This section describes a search for the strain along [0001] under uniaxial stress that brings the transverse strain of Ti4NbN5 (R-3m) to 0.23 %, within 0.05 %. All runs use r2SCAN in the unnamed code. Calculations are available only at the following settings: -1.6, -0.8, +0.8 and +1.6 %.

An initial calculation at −1.6 % yields 0.51 %.

At this stage the result is too high. It is known that a crystal that is stretched in one direction usually shrinks across it. The search therefore moves to +0.8 %, where the calculated value is −0.23 %.

A straight line through the last two runs reaches the target at about −0.69 %. The nearest available setting is −0.8 %, which gives 0.26 %.

As this lies within the tolerance, the search terminates here.